This section determines the share of Se replaced by S at which CdSe (wurtzite) has a bulk modulus of 58.68 GPa, to within 0.50 GPa, using PBEsol calculations in VASP. I could run the calculations only at the following settings: 0, 25, 50, 75 and 100 %.

The first run, at 50 %, gave 56.41 GPa. The result lay below the target, and with only one run the direction was unclear. A run at 25 % gave 54.05 GPa. From a straight line through the previous two runs, I estimated about 74 %. The nearest setting available was 75 %, where the value came out as 58.86 GPa. With this value inside the tolerance, I ended the search, having made three runs.

The complete sequence of runs is given below.

| share replaced (%) | bulk modulus (GPa) |
|---|---|
| 50 | 56.41 |
| 25 | 54.05 |
| 75 | 58.86 |